**Dependence of the lattice parameter c of HfSiO4 (I4_1md) on pressure**

Calculations with VASP 6.6.1 at the r2SCAN level are used to find the pressure at which HfSiO4 (I4_1md) has a lattice parameter c of 5.902 Å ± 0.004 Å. Runs exist for 0, 5, 10, 15 and 20 GPa only. Other settings are not covered.

Run 1: 0 GPa, result 5.961 Å. The current value is too high. Since pressure usually shortens the lattice parameters, the next setting is 10 GPa, which gives 5.922 Å. From the last two points, a straight line predicts the target at about 15.1 GPa. Running at 15 GPa, the nearest available value, gives 5.903 Å. That lies within the tolerance, so no further runs are made.